This section identifies which of 10 crystals of three elements has a minimum direct gap of 0.5 eV, within 0.1 eV. We calculated candidates one by one with PBEsol in GPAW 26.7.0.

The known mean atomic mass of every candidate is listed below.

<table>
<tr><th>candidate</th><th>structure</th><th>mean atomic mass (u)</th></tr>
<tr><td>TiZnO3</td><td>R-3c</td><td>32.2</td></tr>
<tr><td>LiInCl2</td><td>P4/mmm</td><td>48.2</td></tr>
<tr><td>ScAl3O6</td><td>Cm</td><td>22.2</td></tr>
<tr><td>AlBP2</td><td>R3m</td><td>24.9</td></tr>
<tr><td>NaLiSe2</td><td>P6_3/mmc</td><td>47.0</td></tr>
<tr><td>LaCuS2</td><td>P2_1/c</td><td>66.6</td></tr>
<tr><td>Ga5BAs6</td><td>Pmm2</td><td>67.4</td></tr>
<tr><td>MgZnTe2</td><td>P3m1</td><td>86.2</td></tr>
<tr><td>Ca2MgTe3</td><td>P-3m1</td><td>81.2</td></tr>
<tr><td>ZnSn2F6</td><td>Immm</td><td>46.3</td></tr>
</table>

Among crystals of three elements, a higher mean atomic mass mostly goes with a smaller minimum direct gap, according to earlier results. This trend guided the search.

We began with TiZnO3, which gives 2.5 eV.

To lower the result, we chose Ga5BAs6, whose mean atomic mass is higher (67.4 u). This gives 0.5 eV.

This is the crystal that was sought.